At which biaxial strain in the (010) plane does HfSnO4 (Cmmm) attain a band gap of 2.186 eV (tolerance 0.020 eV)? This is addressed with revPBE calculations performed in FLEUR MaX-R8.1. All structures had been relaxed with PBEsol prior to these calculations. Calculations are available only at the following settings: -0.8, 0, +0.8 and +1.6 %.

The first run, at +0.8 %, gives 2.345 eV. This is above the target. A second run at 0 % establishes the direction and gives 2.489 eV.

A straight line through the last two runs reaches the target at about +1.68 %. The nearest available setting, +1.6 %, gives 2.195 eV. This meets the target of 2.186 eV within tolerance, and the search stops.